Choosing the pressure for a set lattice parameter c in ZnSnAs2 (I-42d)

This search looks for the pressure that gives ZnSnAs2 (I-42d) a lattice parameter c of 11.78 Å ± 0.02 Å. The runs are made with PET-OMat-S in UPET 0.3.1. The available settings are limited to 0, 1.5, 3 and 6 GPa.

At 0 GPa, the first calculation gives 11.96 Å. So far the value is too high. It is known that pressure usually shortens the lattice parameters. This points to 1.5 GPa as the next setting. The result is 11.86 Å. By a straight line through the last two results, the target lies at about 2.7 GPa. The nearest setting available is 3 GPa. There the result is 11.78 Å. This lies within the tolerance. The search ends after three runs.